## Density screening of crystals of the ReO3 type

Goal: pick, from 11 crystals of the ReO3 type, a crystal with a density of 3.8 g/cm³ within 0.2 g/cm³. The density comes from PBE runs in the unnamed code, one candidate at a time.

We have the mean atomic mass for all candidates in advance, as listed here.

```json
[
  {"candidate": "WTe3", "mean atomic mass (u)": 141.7},
  {"candidate": "WS3", "mean atomic mass (u)": 70.0},
  {"candidate": "WSe3", "mean atomic mass (u)": 105.2},
  {"candidate": "TiBr3", "mean atomic mass (u)": 71.9},
  {"candidate": "FeBr3", "mean atomic mass (u)": 73.9},
  {"candidate": "GeCl3", "mean atomic mass (u)": 44.7},
  {"candidate": "SiC3", "mean atomic mass (u)": 16.0},
  {"candidate": "TaSi3", "mean atomic mass (u)": 66.3},
  {"candidate": "OsBr3", "mean atomic mass (u)": 107.5},
  {"candidate": "Nb3W", "mean atomic mass (u)": 115.6},
  {"candidate": "ScCl3", "mean atomic mass (u)": 37.8}
]
```

Among crystals of the ReO3 type, those with a higher mean atomic mass mostly have a higher density, according to earlier results. We use this to choose the next candidate.

Starting with WS3, we obtain 4.5 g/cm³.

To bring the value down, we pick a crystal with a lower mean atomic mass, GeCl3 at 44.7 u. It gives 2.5 g/cm³.

A linear estimate places the target at about 61.1 u in mean atomic mass, so we run TaSi3, whose mean atomic mass of 66.3 u is nearest. The result is 3.7 g/cm³.

This crystal satisfies the target of 3.8 g/cm³ within the tolerance, and the search closes after three runs.